Locating a target volume per atom for CaMn2Sb2 (P-3m1) by scanning the biaxial strain in the (0001) plane

At which biaxial strain in the (0001) plane does CaMn2Sb2 (P-3m1) attain a volume per atom of 23.309 Å³, within 0.030 Å³? PBEsol calculations in VASP address this. We considered exclusively the values 0, +1, +2 and +3 %.

We start at 0 % and obtain 22.933 Å³. At this stage the result is too low. It is known that stretching a crystal usually gives it more volume. The search therefore moves to +2 %, which yields 23.316 Å³. The result agrees with the target of 23.309 Å³ within the tolerance, and the search is complete.